**Strain along [100] under uniaxial stress as a handle on the density of Mg2Pb3Se5 (I4/mmm)**

What we want is the strain along [100] under uniaxial stress at which Mg2Pb3Se5 (I4/mmm) has a density of 6.602 g/cm³, give or take 0.004 g/cm³. To find it, we run PET-OMat-S calculations in UPET. Our options for the calculation are -1.6, -0.8, 0, +0.8 and +1.6 %. Any answer has to be one of these.

At 0 %, the first calculation comes out at 6.580 g/cm³. With the value too low, and given that stretching a crystal usually lowers its density, the next setting to try is -1.6 %. It gives 6.622 g/cm³. If the change were linear, the target would be at about -0.84 %. Nearest to that is -0.8 %, and the run there gives 6.601 g/cm³. So we are within the tolerance of the target and can stop here.